### Setting pressure for a target volume per atom in H4C9N2O (C2/m)

The question is at which pressure the volume per atom of H4C9N2O (C2/m) reaches 9.19 Å³, within 0.06 Å³. Calculations with rVV10 in the unnamed code answer it. Each run must use one of the settings 0, 1, 2 and 4 GPa.

A first calculation at 0 GPa yields 9.59 Å³. It is known that pressure lowers the volume per atom. The value reached so far is too high. The next run therefore uses 2 GPa. Its result is 8.84 Å³.

Drawing a straight line through the last two results gives about 1.1 GPa. The closest setting available is 1 GPa. It yields 9.15 Å³. The tolerance is met. The search is complete after three runs.